For ZrNiSi2 (Pmn2_1), the thickness of a film with (100) faces is adjusted until the surface energy comes to 1.67 J/m², within 0.01 J/m². The surface energy is calculated with PBEsol in Quantum ESPRESSO 7.5. Runs are available only at 3.8, 5.8, 7.7 and 9.6 Å.

The search starts at 9.6 Å. The result is 1.58 J/m². The starting setting was the most extreme one available. Its value fell short of the target. Settings on the far side do not exist, so the search moved the other way. With 5.8 Å, the value is 1.67 J/m². This is within the tolerance of the target, so the search stops.